## Data on ZrCl4 (P2/c): biaxial strain in the (010) plane and the resulting density

This section records a search for the biaxial strain in the (010) plane that brings the density of ZrCl4 (P2/c) to 2.786 g/cm³, with a tolerance of 0.004 g/cm³. All runs use PBE+D3(BJ) in GPAW. Calculations are available only at the following settings: -0.75, 0, +0.75 and +1.5 %.

At 0 %, the first run yields 2.841 g/cm³. The next run uses +0.75 % and gives 2.814 g/cm³. This choice follows from the value so far being too high, since stretching a crystal usually lowers its density. A linear estimate based on the last two runs gives about +1.53 %. Taking the nearest available setting, +1.5 %, the result is 2.786 g/cm³. As this falls within the tolerance, the search is complete.